A crystal with a maximum zone-centre phonon frequency without LO shift of 153.64 cm⁻¹ (tolerance 10.00 cm⁻¹) is sought among 16 crystals that contain copper. Each candidate is calculated in turn, using MACE-MPA-0 in MACE.

Values of mean nearest-neighbour distance for the candidates are known from earlier calculations and are given in the following table.

| candidate | structure | mean nearest-neighbour distance (Å) |
|---|---|---|
| NiCu2Ru | R3m | 2.55 |
| Cu3Ag3Sn2 | R3m | 2.74 |
| MgCuSn2H6 | Amm2 | 1.61 |
| ScCuP2 | P4/nmm | 2.52 |
| Ti2CuW2 | Cm | 2.66 |
| Ti2CoCu3W2 | I4mm | 2.56 |
| Al2CoCu | Cmme | 2.49 |
| TiAlCuIr | F-43m | 2.64 |
| Cu2PdSn | P2_1/m | 2.64 |
| Al8Cu3Ru | C2 | 2.52 |
| In4NiCu | I422 | 2.76 |
| Zn2CuO3 | P6_3mc | 1.98 |
| YNiCu | Imma | 2.72 |
| Cu4TeSeS2 | P-6m2 | 2.52 |
| CoCu5Sn2 | Pmm2 | 2.60 |
| InCoCu | P3m1 | 2.57 |

For crystals that contain copper, a larger mean nearest-neighbour distance has mostly been found together with a lower maximum zone-centre phonon frequency without LO shift in earlier results. The next candidate was selected on this basis.

Cu2PdSn is calculated first: 189.52 cm⁻¹. Above target, hence a candidate with a larger mean nearest-neighbour distance: Ti2CuW2 (mean nearest-neighbour distance 2.66 Å) gives 237.35 cm⁻¹. Ti2CuW2 does not follow the rule of thumb: its result moved away from the target. Factors besides the mean nearest-neighbour distance matter. Search continued. Since the result is too high, YNiCu follows, its mean nearest-neighbour distance being larger at 2.72 Å. It gives 215.16 cm⁻¹. The value exceeds the target. A larger mean nearest-neighbour distance is chosen, that of Cu3Ag3Sn2 (2.74 Å), giving 156.95 cm⁻¹. This matches the target within the tolerance, and the search ends with this crystal.